In this example we ask at which biaxial strain in the (0001) plane the maximum zone-centre phonon frequency without LO shift of BP (P-6m2) reaches 979.7 cm⁻¹, within 7.0 cm⁻¹. We answer the question with calculations using LDA in GPAW. It should be kept in mind that runs are possible at -2, -1, 0, +1 and +2 % and at no other settings.

At 0 %, the calculated value is 992.4 cm⁻¹.

The result exceeds the target. With only one point, the right direction is unknown, so a second calculation follows at −2 %. It gives 1068.3 cm⁻¹.

We moved in the wrong direction, so the next setting is +1 %, on the other side. There we find 956.2 cm⁻¹.

The search ends without a setting that meets the tolerance. The target of 979.7 cm⁻¹ lies between the results for 0 % and +1 %, which are neighbouring settings, but neither result is close enough. The closer of the two is 0 %, with 992.4 cm⁻¹. A straight line between the two results reaches the target at about +0.4 %.

All of the calculations described above are gathered below, listed in the order in which they were made.

```
strain (%)  max. phonon at Γ, no LO shift (cm⁻¹)
0                                          992.4
−2                                        1068.3
1                                          956.2
```